### Finding the share of Al replaced by In that gives AlN (rock salt) a chosen mean nearest-neighbour distance

We want to find the share of Al replaced by In at which the mean nearest-neighbour distance of AlN (rock salt) reaches 2.36 Å, within 0.02 Å. To answer this, we run PBE calculations in VASP. Only the following settings can be computed: 0, 25, 50, 75 and 100 %.

At 0 %, the first calculation yields 2.03 Å. Since the first run sat at an extreme setting and gave too low a value, only one direction is left to search. The next run used 50 %. It gave 2.22 Å. The direction was right, but the target is not yet reached. Going on to 75 %, we obtain 2.29 Å. By a linear estimate through the last two runs, the target lies near 100 %. The run at 100 %, the nearest available setting, gives 2.35 Å. Since this falls within the tolerance, the search ends after four runs.